The task is to pick, from 12 crystals of space group R-3m, one with a density of 12.9 g/cm³, allowing 0.3 g/cm³ either way. The density of each candidate is calculated with EAM in LAMMPS 22 Jul 2025, one at a time.

For each candidate we already know the mean atomic mass, as the following table shows.

| candidate | mean atomic mass (u) |
|---|---|
| Ti3Mo2 | 67.10 |
| Zr2FeNi3 | 69.06 |
| AlCo4Ni2Pt | 71.90 |
| FeCo3 | 58.16 |
| Zr2FePd3 | 92.93 |
| Cu3Pt | 96.43 |
| MgZr | 57.76 |
| Zr2FePt3 | 137.26 |
| Co2Cu2Ag | 70.57 |
| CoMo | 77.44 |
| Ta2Ag3W3 | 154.63 |
| AlNi2Cu4Pt | 74.20 |

A useful guide here comes from earlier results for crystals of space group R-3m. In these, a higher mean atomic mass is mostly found together with a higher density, and we chose candidates accordingly. We start with Ta2Ag3W3. Its density is 15.1 g/cm³. Since we are above the target, we look for a lower mean atomic mass. For Zr2FePt3 it is 137.26 u, and the result is 13.6 g/cm³. That lies above the target, so we move to Cu3Pt, which has a lower mean atomic mass of 96.43 u. The calculation gives 13.0 g/cm³. This crystal fulfils the target of 12.9 g/cm³. It is the one we were looking for, found after three runs.